This entry searches 11 crystals of two elements for a mean nearest-neighbour distance of 2.7029 Å, allowing a deviation of 0.0200 Å. Each candidate is calculated separately with r2SCAN+SOC in the unnamed code.

As a guide, the table below gives the mean atomic mass, which is known for every candidate:

| candidate | structure | mean atomic mass (u) |
|---|---|---|
| TaN | NiAs type | 97.48 |
| LiHf2 | I4/mmm | 121.31 |
| NbRh | NiAs type | 97.91 |
| WP | WC type | 107.41 |
| AlCo | CsCl type | 42.96 |
| Ta3C2 | P-3m1 | 113.37 |
| Nb4Al3 | P6/mmm | 64.65 |
| AlCu3 | Fm-3m | 54.41 |
| AuPt7 | Fm-3m | 195.32 |
| Ta2Al | P4_2/mnm | 129.63 |
| CuMo | P4/mmm | 79.75 |

The choice follows a trend seen in earlier results for crystals of two elements, in which a higher mean atomic mass mostly goes with a larger mean nearest-neighbour distance.

The first candidate is TaN, for which the mean nearest-neighbour distance comes out as 2.2079 Å. Being too low, this result points to a crystal with a higher mean atomic mass. The choice falls on AuPt7 (195.32 u), which yields 2.8007 Å. The value lies above the target. The search therefore turns to Ta2Al, whose mean atomic mass of 129.63 u is lower, and obtains 2.6545 Å. The search ends without a match. From the results so far and the rule that guided the search, the wanted crystal should have a mean atomic mass between 129.63 u and 195.32 u. None of the untried candidates falls in that range. The closest result was that of Ta2Al, at 2.6545 Å.